Calculations with PW91 in SIESTA are run on one candidate at a time to find which of 8 point defects in crystals that contain sulfur has a maximum gap near the Fermi level of 0.26 eV, within 0.06 eV.

Earlier calculations give the change in volume per atom of each candidate, and these values are listed in the following table.

| candidate | crystal structure | defect | change in volume (%) |
|---|---|---|---|
| CdZnS2 | P3m1 | Mg-doped, cell of 36 atoms | 0.962 |
| CdPb3S4 | Pmmm | 16.7% Sb | -1.283 |
| MgZn2Cd3S6 | P3m1 | In-doped, cell of 36 atoms | 1.128 |
| Zn2HgS3 | P6_3mc | Al-doped, cell of 36 atoms | -0.522 |
| Zn8SeS7 | Pm | 6.25% Al | 1.593 |
| Cd2SeS | P3m1 | 16.7% Ag | -1.427 |
| ZnS | Imm2 | 25% P, +0.75% biaxial strain in the (110) plane | 0.422 |
| Zn2SeS | Pmn2_1 | 12.5% As | 0.965 |

Earlier results for point defects in crystals that contain sulfur show that those with a larger change in volume per atom mostly have a larger maximum gap near the Fermi level, and this guided the choice of candidates.

The search starts with Mg-doped CdZnS2, whose maximum gap near the Fermi level comes out at 1.57 eV. The result is too high. A crystal with a smaller change in volume per atom is chosen next, namely CdPb3S4 with 16.7% Sb, with -1.283 %, and the calculation gives 0.22 eV. With this the search ended, since this crystal meets the target of 0.26 eV, after two runs in total.